### A target mean nearest-neighbour distance for In2Ge2O7 (C2/m): search over the pressure

The pressure is sought at which the mean nearest-neighbour distance of In2Ge2O7 (C2/m) reaches 1.830 Å, within 0.001 Å. This is answered by calculations with PBE in VASP. Only the settings 0, 2.5, 5, 7.5 and 10 GPa are available for runs.

The first run is made at 5 GPa. It gives 1.823 Å.
The present value is too low. The side to search is set by a known relation: pressure usually brings the atoms closer together. Accordingly 2.5 GPa is used. It yields 1.830 Å.
The tolerance is met, so no further runs are needed.